Using PBEsol in the unnamed plane-wave code, we look for the strain along [110] under uniaxial stress at which the Fermi velocity of TaAl3 (I4/mmm) equals 3.538 ×10⁵ m/s to within 0.008 ×10⁵ m/s. Keep in mind that calculations are available only at -2, -1, 0, +1 and +2 %, so the answer has to be one of these settings.

The first run, at 0 %, gives 3.499 ×10⁵ m/s. This is too low, and one run does not tell us which way to go. A second run at −2 % gives 3.566 ×10⁵ m/s. A linear estimate from the last two points puts the target near −1.2 %. We take the closest setting, −1 %, and obtain 3.534 ×10⁵ m/s. That is close enough to the target of 3.538 ×10⁵ m/s, and the search ends after three runs.

To close, the table shows all runs in the order in which they were made.

\begin{tabular}{lr}
\hline
strain (\%) & mean Fermi velocity (×10⁵ m/s) \\
\hline
0 & 3.499 \\
-2 & 3.566 \\
-1 & 3.534 \\
\hline
\end{tabular}